The strain along [110] under uniaxial stress at which the minimum direct gap of SiC (zinc blende) reaches 5.47 eV, within 0.02 eV, is sought by calculations with GLLB-SC in GPAW 26.7.0. All calculations were performed on structures relaxed with r2SCAN. No settings other than 0, +1.2, +2.4 and +3.6 % were considered in the runs.

A first run at 0 % gives 5.61 eV. A value that is too high was obtained in the first run, which used the extreme setting. Only one side is therefore left, and +2.4 % is run next, giving 5.32 eV. From the last two runs, a straight line suggests about +1.2 %. The closest setting available is +1.2 %, which yields 5.47 eV. With this, the tolerance is satisfied. In total, three runs were made.